There are 12 crystals that contain barium to choose from. We want one whose formation energy is −0.7830 eV/atom, within 0.0800 eV/atom, and we calculate one candidate at a time with PBEsol in GPAW 26.7.0.

Earlier calculations provide a useful starting point. The table lists the mean nearest-neighbour distance of every candidate.

| candidate | mean nearest-neighbour distance (Å) |
|---|---|
| BaSc2TiO6 (Imm2) | 1.9839 |
| BaTe (rock salt) | 3.4768 |
| BaPd2As2 (P4/mmm) | 2.7269 |
| Ba2MnSiS6 (P-3m1) | 2.5021 |
| Ba2Ag2TeC (P-6m2) | 2.7822 |
| Ba3SnO4 (Amm2) | 2.4282 |
| BaSnS3 (P6_3/mmc) | 2.7185 |
| Ba2Sb (I4/mmm) | 3.5239 |
| BaTiSe3 (Amm2) | 2.6119 |
| BaHgF4 (R-3m) | 2.4445 |
| BaSnSO2 (P4/mmm) | 2.3616 |
| BaCd2P2 (P-3m1) | 2.7524 |

In earlier results for crystals that contain barium, crystals with a larger mean nearest-neighbour distance mostly show a higher formation energy. The choice of candidate follows this trend.

Our first calculation is for BaTiSe3. The formation energy is −1.4502 eV/atom. That is too low, so next we pick a crystal with a larger mean nearest-neighbour distance: Ba2Ag2TeC, at 2.7822 Å. It gives 0.0042 eV/atom. A linear estimate from the last two results points to a mean nearest-neighbour distance of about 2.6900 Å. Among the remaining crystals, BaSnS3 is closest at 2.7185 Å, and it yields −1.0936 eV/atom. The value is below the target. We therefore choose BaCd2P2, which has a larger mean nearest-neighbour distance of 2.7524 Å, and obtain −0.6121 eV/atom. The value is above the target. We therefore choose BaPd2As2, which has a smaller mean nearest-neighbour distance of 2.7269 Å, and obtain −0.7587 eV/atom. That value is near enough to the target, and we stop here with this crystal.